Adjustment of pressure to obtain a given volume per atom in CaTiO3 (cubic perovskite)

The aim is to find the pressure for which CaTiO3 (cubic perovskite) has a volume per atom of 10.08 Å³, to within 0.10 Å³. Calculations with PBEsol, carried out in the unnamed code, serve this purpose. Calculations can be performed only at the following settings: -2, -1, 0, 15, 30, 50, 75 and 100 GPa.

The starting point is 0 GPa, which gives 11.34 Å³.

It is known that pressure lowers the volume per atom. As the value at this stage is too high, the search proceeds to 75 GPa, which gives 8.94 Å³.

Drawing a straight line through the two most recent runs gives an estimate of about 39.4 GPa. Of the available settings, 30 GPa lies nearest, and the run there gives 10.04 Å³.

The value falls within the accepted tolerance, which brings the search to an end after three runs.

For reference, the runs are tabulated below in the order of their execution.

| pressure (GPa) | volume per atom (Å³) |
|---|---|
| 0 | 11.34 |
| 75 | 8.94 |
| 30 | 10.04 |